### Target volume per atom for EuGeN2 (P3m1): search over biaxial strain in the (0001) plane

At which biaxial strain in the (0001) plane does the volume per atom of EuGeN2 (P3m1) reach 16.24 Å³, within 0.03 Å³? We answer this with PET-OMat-S calculations in UPET. Runs are possible only at -2, -1, 0, +1 and +2 %, so the answer is limited to these settings.

At 0 %, the first result is 16.29 Å³.

Setting −1 % is tried next and gives 16.14 Å³. The choice follows from the last result being too high, since stretching a crystal usually gives it more volume.

Between the neighbouring settings −1 % and 0 %, the result passes 16.24 Å³, but neither setting lands within the tolerance. The best available is 0 %, which gives 16.29 Å³. Interpolating linearly between the two results gives an estimate of about −0.3 %.